We want to find the biaxial strain in the (0001) plane at which InN (wurtzite) has an elastic constant C33 of 200.5 GPa, within 3.0 GPa. To find it, we use calculations with PBEsol, carried out in Quantum ESPRESSO 7.5. Calculations are available only at the following settings: -1.2, 0, +1.2 and +2.4 %.

Our starting point is 0 %, which gives 223.0 GPa.

This is too high, and a single run does not show which way to go. So a second run is made at +1.2 %. It gives 201.9 GPa.

This lies close enough to the target, and we stop here.